The aim is to find, among 16 crystals of space group Amm2, a crystal whose density is 7.294 g/cm³ to within 0.400 g/cm³. Each candidate is calculated in turn with PET-OMat-S using UPET. For all candidates the mean atomic mass is known in advance, as shown in the following table.

```
candidate	mean atomic mass (u)
KYHf2Se6	95.9
Zr3Ta3Sn4	129.1
TaWMo2N4	76.6
Al4Sb3P	63.0
Ti2TaNi3Ge3	74.5
FeCoB2	34.1
Zr3Ta3Sb4	130.4
Si3Ge2SnC2	46.5
MgZnCd2Te4	103.1
Ti3Ga2Pd3B	68.1
GaB3Sb4	73.6
RbBC7	20.0
HfTaN2	96.9
LiMg14Ga	26.1
Zr2VPd3Si3	70.8
Nb2WCN2	68.3
```

Earlier results for crystals of space group Amm2 show that those with a higher mean atomic mass mostly have a higher density, which helps guide the choice of the next candidate. Starting with LiMg14Ga, the calculation gives 1.973 g/cm³. Being too low, this calls for a candidate with a mean atomic mass that is higher. Ti2TaNi3Ge3, at 74.5 u, gives 8.764 g/cm³. A linear estimate from the last two results points to a mean atomic mass of roughly 64.0 u. The nearest remaining crystal is Al4Sb3P (63.0 u), and its result is 3.783 g/cm³. The last two results, joined by a straight line, suggest a mean atomic mass of about 71.1 u. That makes Zr2VPd3Si3 the next choice, with 70.8 u, and it returns 7.426 g/cm³. Since this meets the target value 7.294 g/cm³, the search is finished.